From a set of 17 crystals of space group P6/mmm, a crystal with a volume per atom of 22.02 Å³, within 0.90 Å³, is to be found by successive PBE calculations with VASP. The following table gives the mean atomic mass of each candidate, which is known in advance.

| candidate | mean atomic mass (u) |
|---|---|
| ScIn3Rh | 98.47 |
| Ge3Sn2 | 91.06 |
| LiH5 | 2.00 |
| Ga2H | 46.82 |
| AlH3 | 7.50 |
| GaAs | 72.32 |
| BiS | 120.52 |
| K3C | 32.33 |
| TlCl5 | 63.60 |
| AsTe2 | 110.04 |
| AlClF2 | 25.11 |
| K2In2Ag3 | 90.21 |
| Lu2AlN3 | 69.82 |
| W2Mo | 154.54 |
| Fe2I | 79.53 |
| Li3ScPb2 | 80.03 |
| Li2AlO | 14.22 |

Among crystals of space group P6/mmm, a larger volume per atom has mostly been found together with a higher mean atomic mass in earlier work. The selection is guided accordingly.

1. Fe2I is calculated first and gives 18.42 Å³.
2. Since this result is too low, a crystal with a higher mean atomic mass is selected next: Ge3Sn2, with 91.06 u, which gives 34.62 Å³.
3. Linear estimation based on the last two results indicates a mean atomic mass of roughly 82.09 u. The candidate nearest to this, Li3ScPb2 at 80.03 u, results in 21.79 Å³.

The target of 22.02 Å³ is thus met by this crystal, and no further candidates were examined.